# Selecting from crystals with the fluorite structure by minimum direct gap

Among 9 crystals with the fluorite structure, we look for a minimum direct gap of 3.8 eV, give or take 0.2 eV. The candidates are calculated one after another using PBE in the unnamed code.

From earlier calculations we already know the volume per atom of each candidate:

```
candidate,volume per atom (Å³)
CeO2,13.6
SrF2,16.8
ZrO2,11.2
TeO2,13.0
PbF2,18.0
SrCl2,29.1
CdF2,13.7
CaF2,13.9
BaF2,20.3
```

Earlier results for crystals with the fluorite structure show that those with a larger volume per atom mostly have a larger minimum direct gap. We use this to guide the choice. For CaF2, the first candidate, we obtain 7.4 eV. With the result above the target, the next choice is ZrO2, which has a smaller volume per atom of 11.2 Å³. Its result is 3.8 eV. That matches the target of 3.8 eV, so this is the crystal we were looking for, found after two runs.